I searched for the strain along [010] under uniaxial stress at which the calculated effective hole mass of Ge3SnO8 (Cmmm) equals 1.295 mₑ within 0.005 mₑ. All runs used PBEsol in GPAW. I could run the calculations only at the following settings: -2.4, -1.2, 0, +1.2 and +2.4 %.

I began at 0 %, which gave 1.343 mₑ.
The value was too high. Since one run alone does not indicate the direction, a second run followed at −1.2 %, giving 1.319 mₑ.
The last two runs, joined by a straight line, point to about −2.4 %. I therefore calculated at −2.4 % and obtained 1.298 mₑ.
With this value inside the tolerance, I ended the search, having made three runs.